## Finding the share of Cd replaced by Zn that gives K2Cd2O3 (P2_1/c) a desired formation energy

We want to find the share of Cd replaced by Zn at which K2Cd2O3 (P2_1/c) has a formation energy of -1.401 eV/atom, to within 0.010 eV/atom, using PBEsol calculations in GPAW 26.7.0. Calculations are available only at the following settings: 0, 25, 50, 75 and 100 %.

A first calculation at 50 % yields -1.280 eV/atom. Since the result is too high and one point says nothing about the trend, we add a run at 25 %. It gives -1.212 eV/atom. From a linear estimate based on the last two runs, the target should be reached near 94 %. The closest setting we can use is 100 %, and it yields -1.405 eV/atom. The result lies within the tolerance of the target value, so no further runs are needed.